The search is among 11 crystals of four elements. The target is a formation energy of -1.23 eV/atom, within 0.09 eV/atom. Calculations are made singly, with r2SCAN in the unnamed code.

Earlier calculations give the following values of mean nearest-neighbour distance for the candidates.

```json
[
  {"candidate": "TiRuPb2O6 (I4/m)", "mean nearest-neighbour distance (Å)": 2.109},
  {"candidate": "Mg2SiGeO6 (C2/m)", "mean nearest-neighbour distance (Å)": 1.871},
  {"candidate": "KNa2CuO2 (I4mm)", "mean nearest-neighbour distance (Å)": 2.107},
  {"candidate": "Y3Mg3CuAg2 (Amm2)", "mean nearest-neighbour distance (Å)": 2.856},
  {"candidate": "AlGaSbAs (Cm)", "mean nearest-neighbour distance (Å)": 2.512},
  {"candidate": "PtPbTeSe (P4/mmm)", "mean nearest-neighbour distance (Å)": 2.885},
  {"candidate": "Sr2MgBiO6 (Fm-3m)", "mean nearest-neighbour distance (Å)": 2.199},
  {"candidate": "LaNbSi2O8 (I-4m2)", "mean nearest-neighbour distance (Å)": 1.740},
  {"candidate": "HfNb2CN2 (P3m1)", "mean nearest-neighbour distance (Å)": 2.225},
  {"candidate": "YInPt2Sb (P4/nmm)", "mean nearest-neighbour distance (Å)": 2.756},
  {"candidate": "TiNbAlMo (F-43m)", "mean nearest-neighbour distance (Å)": 2.769}
]
```

For crystals of four elements, earlier results indicate that mean nearest-neighbour distance and formation energy mostly rise together. The candidates are chosen with this in mind. The search begins with Mg2SiGeO6. It gives -2.51 eV/atom. The result is too low. A larger mean nearest-neighbour distance is therefore sought. AlGaSbAs is chosen (2.512 Å), and it gives -0.37 eV/atom. From a straight line through the last two results, about 2.254 Å is expected for the mean nearest-neighbour distance. HfNb2CN2 is nearest among those left, with 2.225 Å. It gives -1.20 eV/atom. With this crystal, the search is complete after three runs.